**Finding the strain along [0001] under uniaxial stress that gives SiC (P6_3mc) a target lattice thermal conductivity at 300 K**

The question here is which strain along [0001] under uniaxial stress brings the lattice thermal conductivity at 300 K of SiC (P6_3mc) to 348.98 W/(m K) within 4.00 W/(m K), and we address it with PET-OMat-S in UPET 0.3.1. Because the runs could be performed only at -1.5, 0, +1.5 and +3 %, the search for the wanted value is restricted to these settings.

Starting at 0 %, the calculation returns 321.93 W/(m K). The value is too low. Because one run cannot indicate the direction, a second one at -1.5 % is needed, and it gives 350.64 W/(m K). This lies within the tolerance, so the search ends here.